Using GPAW with GLLB-SC, we search for the strain along [001] under uniaxial stress at which the band gap of AlGa2InP4 (P-4m2) equals 2.32 eV, allowing 0.01 eV. We used structures previously relaxed at the PBEsol level. Runs can be performed at 0, +1.5, +3 and +4.5 %, but not at any intermediate setting.

We start at 0 %, which gives 2.38 eV. Starting from an extreme setting, the first result came out too high. This leaves the settings on one side only, and the next run, with +3 %, yields 2.23 eV. The last two runs suggest, on a straight line, a setting of about +1.2 %. We use +1.5 % and get 2.32 eV. This lies within the tolerance, which completes the search.